# Matching a target minimum optical phonon frequency within a set of crystals of two elements

We have 15 crystals of two elements and want the one with a minimum optical phonon frequency of 228.17 cm⁻¹, allowing 10.00 cm⁻¹. The minimum optical phonon frequency is calculated with PBE+rVV10L in VASP for one candidate at a time.

Earlier calculations give the volume per atom of each candidate, listed in the table below.

| candidate | structure | volume per atom (Å³) |
|---|---|---|
| SnO | P4/nmm | 17.86 |
| La3In | Cu3Au type | 32.02 |
| ZrSe2 | CdI2 type | 25.59 |
| Mg2Sn | antifluorite | 26.24 |
| Si5Sn | P3m1 | 22.60 |
| TiAl | P4/mmm | 16.11 |
| Al2Pt | antifluorite | 17.40 |
| Cu3Au | Cu3Au type | 13.31 |
| AuSn3 | Cu3Au type | 24.53 |
| SnSe2 | CdI2 type | 26.69 |
| La3Pb | Cu3Au type | 32.29 |
| HfSe2 | CdI2 type | 25.40 |
| LuB2 | P6/mmm | 11.12 |
| Mg2Ge | antifluorite | 21.96 |
| YB2 | P6/mmm | 12.02 |

Earlier results tell us something useful here: among crystals of two elements, the minimum optical phonon frequency is mostly lower when the volume per atom is larger. The choice of candidates follows this trend.

1. We start with SnSe2. Its minimum optical phonon frequency is 115.61 cm⁻¹.
2. That is too low, so the next candidate should have a smaller volume per atom: Al2Pt, with 17.40 Å³. It gives 233.02 cm⁻¹.

That is close enough to the target of 228.17 cm⁻¹, so the search ends with this crystal after two runs.